# Determination of the biaxial strain in the (001) plane at which Ta2O5 (Pmmn) attains a prescribed in-plane stress

Calculations with PBEsol, performed with VASP 6.6.1, are used to establish at which biaxial strain in the (001) plane the in-plane stress of Ta2O5 (Pmmn) comes to 6.337 GPa within 1.000 GPa. The settings open to calculation are restricted to -2.4, -1.2, +1.2 and +2.4 %.

The first run, at -2.4 %, gives -11.776 GPa.

The value obtained so far is too low. Since more stretching needs more tensile stress, the next run is made at +1.2 %, which gives 6.614 GPa. This is within the tolerance, and the search ends.